We look for the pressure that brings the minimum direct gap of LiCuCl2 (R-3m) to 2.108 eV, with a tolerance of 0.050 eV, using PBE calculations in CP2K. Calculations can only be run at the following settings: 0, 3, 6, 9 and 12 GPa.

The first calculation is made at 0 GPa and gives 1.512 eV. At the extreme setting the value is too low. With no setting further out to try, the search has to continue on the opposite side, and 6 GPa is the next candidate. Its result is 2.116 eV. This is within the tolerance, so the search stops here.